This section seeks the strain along [0001] under uniaxial stress that brings the mean nearest-neighbour distance of Al8Sb3As3P2 (P3m1) to 2.492 Å, within 0.002 Å. The calculations are done with r2SCAN in VASP. Only the settings -2.4, -1.2, 0, +1.2 and +2.4 % were available for the runs.

Starting at 0 %, the calculation gives 2.480 Å. It is known that stretching a crystal usually moves its atoms apart. With the present value too low, the next run therefore uses +1.2 %, which yields 2.491 Å. This is within the tolerance, so the search ends here.